## A target density among crystals that contain tin

Using VASP and PBE+D3(BJ), the density of 11 crystals that contain tin is calculated one candidate at a time until a value of 5.75 g/cm³ within 0.10 g/cm³ is found.

Values of mean atomic mass, already known, are tabulated for the candidates below.

| candidate | structure | mean atomic mass (u) |
|---|---|---|
| Sn4Se5S3 | P3m1 | 80 |
| MgSnO2 | Imma | 44 |
| Hf3SnSe8 | P-3m1 | 107 |
| TiSnF8 | Cmmm | 32 |
| NbSnS4 | P2/m | 57 |
| ZrSn2S6 | C2/m | 58 |
| Ca6GeSnO2 | P4/mmm | 46 |
| HfSn2Se6 | C2/m | 99 |
| MgSn3O4 | Cm | 56 |
| Ti2Sn2Te3S5 | Pm | 73 |
| NaSnP | P6_3mc | 58 |

Among crystals that contain tin, a higher mean atomic mass has mostly gone with a higher density in earlier results. The choice of candidate is guided by this. The search starts with MgSnO2, which gives 4.44 g/cm³. With the result too low, Ti2Sn2Te3S5 is calculated next, as its mean atomic mass of 73 u is higher. The value obtained is 5.11 g/cm³. The last two results, joined by a straight line, point to a mean atomic mass of about 101 u. The candidate HfSn2Se6, with 99 u, lies closest and gives 6.47 g/cm³. From a straight line through the two most recent points, a mean atomic mass of about 85 u is expected to meet the target. Among those left, Sn4Se5S3 (80 u) is nearest, and its result is 5.78 g/cm³. This crystal is therefore the one sought, and the search ends after four runs.